## Looking among crystals that contain lead for one with a given mean nearest-neighbour distance

Here 11 crystals that contain lead are screened for a mean nearest-neighbour distance of 2.2067 Å, with a tolerance of 0.0500 Å, by calculating one candidate after the other with MACE-MPA-0 in MACE.

Each candidate comes with a known mean atomic mass, listed here.

| candidate | structure | mean atomic mass (u) |
|---|---|---|
| MgPt6PbO8 | Pm-3 | 96 |
| SnPb4S5 | R-3m | 111 |
| LuNbPb2O6 | P4/mmm | 78 |
| Na2SnPbO4 | P-6m2 | 54 |
| ZrHf2Pb3O9 | Amm2 | 81 |
| SnPb4Te3S2 | R-3m | 139 |
| Ca3In3CdPb | R-3m | 98 |
| Pb4As | I4/mmm | 181 |
| TaFePb2O6 | Pmm2 | 75 |
| MoPb2 | P6_222 | 170 |
| Ge2Pb5C3 | P3m1 | 122 |

For crystals that contain lead, earlier results show that the mean nearest-neighbour distance is mostly larger where the mean atomic mass is higher, so the search follows that trend.

Starting with SnPb4S5, the calculation gives 2.9824 Å.

Being too high, this calls for a candidate with a mean atomic mass that is lower. Na2SnPbO4, at 54 u, gives 2.1882 Å.

Since this meets the target value 2.2067 Å, the search is finished.